Using MACE 0.3.16 with MACE-MPA-0, the volume per atom is calculated for one candidate at a time, to find which of 13 crystals with the fluorite structure has a value of 43.59 Å³, within 0.50 Å³.

The mean atomic mass of each candidate is already known and is listed in the table below.

| candidate | mean atomic mass (u) |
|---|---|
| NbH2 | 31.6 |
| NiRu2 | 86.9 |
| SnO2 | 50.2 |
| MgF2 | 20.8 |
| GeO2 | 34.9 |
| NiCu2 | 61.9 |
| TiAl2 | 33.9 |
| CO2 | 14.7 |
| LaH2 | 47.0 |
| YH2 | 30.3 |
| SiO2 | 20.0 |
| SrI2 | 113.8 |
| HfSi2 | 78.2 |

Among crystals with the fluorite structure, a higher mean atomic mass has mostly been found together with a larger volume per atom in earlier results, so this helped decide which candidate to try next.

1. NbH2 is calculated first, with a result of 7.86 Å³.
2. Since the result is below the target, a crystal with a higher mean atomic mass is chosen next. This is SrI2, whose mean atomic mass is 113.8 u, and it gives 43.48 Å³.

Since this lies within the tolerance, this crystal is the one being searched for.